Matching a target density of states near the Fermi level within a set of crystals that contain ruthenium

We have 14 crystals that contain ruthenium. We want one whose density of states near the Fermi level is 1.105 states/eV per atom, give or take 0.040 states/eV per atom. The density of states near the Fermi level comes from PBE calculations in VASP 6.6.1, one crystal after another.

The mean atomic mass is already known for each candidate. The table lists it.

| candidate | mean atomic mass (u) |
|---|---|
| PdRuGe (P4/nmm) | 93.4 |
| TiCoRuW (P4mm) | 97.9 |
| BaRu2SnO6 (Imm2) | 55.4 |
| Co2IrRu (P4/mmm) | 102.8 |
| Nb3V3Ru2 (R3m) | 79.2 |
| SrCaRu2O6 (Imm2) | 42.6 |
| La2Ru2I (P6_3/mmc) | 121.4 |
| TiNbRu2 (Pmma) | 85.7 |
| Nb2AgRu3 (R-3m) | 99.5 |
| CoNiRu2 (P-6m2) | 79.9 |
| SrRuO3 (Imma) | 47.3 |
| RuMo (P4/mmm) | 98.5 |
| Sc4AlInRu2 (Pmmm) | 65.5 |
| Al3Co2CuRu2 (P2/m) | 58.1 |

In crystals that contain ruthenium, mean atomic mass and density of states near the Fermi level mostly rise together: a higher mean atomic mass goes with a higher density of states near the Fermi level. Earlier results show this, and we use it here.

For Nb3V3Ru2, the first candidate, the density of states near the Fermi level is 0.665 states/eV per atom.

Too low. We move to a higher mean atomic mass and pick Co2IrRu, whose mean atomic mass is 102.8 u. This gives 1.275 states/eV per atom.

A straight line through the last two results reaches the target at a mean atomic mass near 96.2 u. The closest candidate still left is TiCoRuW (97.9 u), which gives 0.752 states/eV per atom.

A straight line through the last two results puts the target at a mean atomic mass of about 101.2 u. Of the remaining candidates, Nb2AgRu3 comes nearest (99.5 u). It gives 1.635 states/eV per atom.

Above the target. Next candidate: RuMo, with a lower mean atomic mass of 98.5 u. Result: 1.101 states/eV per atom.

So this is the crystal we were looking for.